Selecting from crystals of three elements by band gap

Task: among 12 crystals of three elements, find one whose band gap is 0.47 eV, within 0.10 eV. Candidates are computed one after another. We use revPBE in Quantum ESPRESSO. Before these calculations, the structures had been relaxed with PBEsol. Below, each candidate appears with its known mean atomic mass.

| candidate | structure | mean atomic mass (u) |
|---|---|---|
| CaFeO2 | P4/mmm | 32.0 |
| CaMg9Co2 | P6/mmm | 31.4 |
| HgCdSe2 | P3m1 | 117.7 |
| MgHgO2 | P3m1 | 64.2 |
| CaSO4 | Cmcm | 22.7 |
| HfTiO4 | P4/nbm | 48.4 |
| TiSiO4 | Cmmm | 23.3 |
| Si3Ge3N8 | R-3m | 29.6 |
| CoPtGe2 | P2_1 | 99.8 |
| Al4Sb3As | R3m | 68.5 |
| Mg3ZnO4 | Pm-3m | 25.3 |
| Hf3TiO8 | P-43m | 59.3 |

The choice rests on earlier results for crystals of three elements. There, a higher mean atomic mass mostly comes with a smaller band gap.

The first calculation is for Si3Ge3N8. It yields 1.85 eV.

This is too high. So a crystal with a higher mean atomic mass comes next. That is HfTiO4, with a mean atomic mass of 48.4 u. It gives 3.06 eV.

The value for HfTiO4 moved further from the target. The tendency with mean atomic mass does not hold here. The search proceeds. Since the value exceeds the target, the next candidate is CoPtGe2, whose mean atomic mass is higher at 99.8 u. Its result is 0.00 eV.

Too low. The next candidate needs a lower mean atomic mass. We take Al4Sb3As, at 68.5 u. The result is 0.47 eV.

That is the crystal we wanted. The search took four runs.